Which of 8 crystals that contain tantalum reaches a density of 9.31 g/cm³, within 0.20 g/cm³? To answer this, I computed the density of one candidate at a time with PBE in VASP 6.6.1.

For all candidates the mean atomic mass is available beforehand. I list it in the following table.

```
candidate           mean atomic mass (u)
Sm3Ta (Cu3Au type)                   158
TaCuSe3 (P4mm)                        96
TaGa2 (F-43m)                        107
Ta2As5 (P6/mmm)                      105
Ta4Cu (Im-3m)                        157
ZrTa (Fd-3m)                         136
TaPSe4 (F-43m)                        88
TaHBr2 (P4/nmm)                       85
```

Among crystals that contain tantalum, a higher mean atomic mass has in earlier calculations mostly gone together with a higher density, and I relied on this to choose the next candidate. My first calculation was for TaCuSe3, giving 7.11 g/cm³. With the result too low, I selected TaGa2, which has a higher mean atomic mass of 107 u. It yielded 9.41 g/cm³. This agrees with 9.31 g/cm³ within the tolerance, so no further candidates needed to be examined.